At which pressure would the lattice parameter b of Li2HfPbSe4 (Pmm2) come to 5.4192 Å, within 0.0009 Å? This was determined by WC calculations in GPAW 26.7.0. The workflow allowed runs at 0, 1, 2 and 3 GPa and at no other settings.

The first run, at 2 GPa, gave 5.4134 Å.

At this point the result was too low. It is known that pressure usually shortens the lattice parameters. The search therefore moved to 1 GPa, which gave 5.4196 Å.

This met the tolerance, and no further runs were needed. In total, two runs were made.

The runs, interpolated, gave about 1.06 GPa as the setting for exactly 5.4192 Å.